Here we search 11 crystals that contain germanium for one with a band gap on the k-point mesh of 2.4 eV, accepting a deviation of 0.1 eV. The calculations, made one candidate at a time, use PBE+U in VASP. Zero stands for any gap under 0.1 eV. Before we begin, we collect the known values of mean atomic mass for all candidates in a table.

```json
[
  {"candidate": "Eu2Co3Ge5", "structure": "Ibam", "mean atomic mass (u)": 84.39},
  {"candidate": "CoGeB2O6", "structure": "R-3", "mean atomic mass (u)": 24.92},
  {"candidate": "NaVGe3O8", "structure": "P-1", "mean atomic mass (u)": 32.29},
  {"candidate": "Sr2Ni2GeO7", "structure": "P2_1", "mean atomic mass (u)": 39.77},
  {"candidate": "SrEu3Si2Ge6", "structure": "C2", "mean atomic mass (u)": 86.29},
  {"candidate": "GdCr2Cu4Ge6", "structure": "Cmm2", "mean atomic mass (u)": 73.17},
  {"candidate": "Eu2Ni3Ge2", "structure": "Pmma", "mean atomic mass (u)": 89.32},
  {"candidate": "Gd2IrGe3", "structure": "P6_3/mmc", "mean atomic mass (u)": 120.77},
  {"candidate": "Na2CrGeO5", "structure": "P2_12_12", "mean atomic mass (u)": 27.84},
  {"candidate": "MnAgGe2O6", "structure": "P2", "mean atomic mass (u)": 40.41},
  {"candidate": "Eu2Ru5Ge9", "structure": "I4/mmm", "mean atomic mass (u)": 91.43}
]
```

It helps to know a trend seen in earlier results for crystals that contain germanium: a higher mean atomic mass usually comes with a smaller band gap on the k-point mesh. We rely on this trend when picking candidates.

For the first run we choose Eu2Co3Ge5, and obtain 0.0 eV. This is too low, so we next choose a crystal with a lower mean atomic mass: CoGeB2O6, whose mean atomic mass is 24.92 u. It gives 3.3 eV. The last two results define a straight line, which reaches the target at a mean atomic mass of approximately 41.14 u. The remaining candidate nearest to this is MnAgGe2O6, with 40.41 u, and it gives 0.3 eV. A straight line through the last two results places the target at a mean atomic mass of about 29.57 u. Of the remaining candidates, Na2CrGeO5 comes nearest, with 27.84 u, and it gives 1.1 eV. In summary, the search closes without a result. The results so far and the guiding rule point to a mean atomic mass between 24.92 u and 27.84 u, but no untried candidate lies in that range. Across four runs, the closest value was 3.3 eV, obtained for CoGeB2O6.